This entry determines the biaxial strain in the (001) plane at which the in-plane stress of NbP (I4_1md) reaches 1.70 GPa, within 0.40 GPa, using PET-OMat-S calculations in UPET. Of all possible settings, only -1, -0.5, +0.5 and +1 % are covered by calculations.

The first run, at −1 %, gives −3.47 GPa. At this point the value is too low. From physics, more stretching needs more tensile stress, so −0.5 % comes next, with a result of −1.62 GPa.

On a straight line through the previous two results the target falls at about +0.40 %. Running at +0.5 %, the nearest setting, gives 1.92 GPa. Here the result is close enough to 1.70 GPa to fall within the tolerance, which ends the search.